Here is how I searched 10 crystals that contain gallium for an elastic constant C13 of 48.07 GPa, to within 2.00 GPa. Each candidate was calculated separately with PET-MAD-S 1.6 in UPET 0.3.1.

I already had the formation energy of every candidate from previous calculations, listed below.

| candidate | structure | formation energy (eV/atom) |
|---|---|---|
| GaTlAs2 | P4/mmm | 0.115 |
| GaAlN2 | P3m1 | -1.158 |
| AlGa2As2P | P3m1 | -0.531 |
| AlGa4As5 | R3m | -0.479 |
| GaIn2As2P | I-4m2 | -0.386 |
| Ga2SbP | P-4m2 | -0.300 |
| GaInBiSb | R3m | -0.110 |
| Al3Ga2InP6 | P31m | -0.593 |
| GaBSbAs | R3m | -0.034 |
| GaB2P3 | I-4m2 | -0.327 |

The choice was guided by earlier results on crystals that contain gallium: those with a higher formation energy mostly have a lower elastic constant C13.

I began with GaBSbAs and found an elastic constant C13 of 32.24 GPa. As the last result was too low, the search moved to a lower formation energy and took Ga2SbP (-0.300 eV/atom), giving 42.99 GPa. Joining the last two results with a straight line, I expected the target at a formation energy of roughly -0.426 eV/atom. So I took GaIn2As2P (-0.386 eV/atom) and got 47.31 GPa. So this is the crystal I was looking for, and I stopped after three runs.